Using PBEsol in the unnamed plane-wave code, I looked for the biaxial strain in the plane normal to [001] that brings the shortest interatomic distance of TaS2 (CdI2 type) to 2.468 Å, to within 0.001 Å. I should say that runs are possible at 0, +0.99, +4.09 and +4.71 % and at nothing in between.

The first run, at 0 %, gave 2.445 Å. The value so far is too low. Since stretching a crystal usually moves its atoms apart, the next setting belongs on the side that corrects this, so I tried +0.99 %, which gives 2.451 Å.

The linear estimate from the two latest runs is about +3.79 %. At +4.09 %, the nearest setting available, the result was 2.468 Å. With 2.468 Å at +4.09 %, the target is met. In all, this took three runs.